We need the pressure that brings the lattice parameter b of YVCoAu (Amm2) to 3.114 Å, within 0.006 Å. Runs are made with PBEsol in SIESTA. The run grid is fixed at 0, 2.5, 5 and 10 GPa. Points between these settings cannot be run.

The first run is at 0 GPa. It gives 3.179 Å. The last result was too high. The next step follows because pressure usually shortens the lattice parameters. It is 5 GPa, which gives 3.113 Å. The target was 3.114 Å. This result is within the tolerance, so the search stops.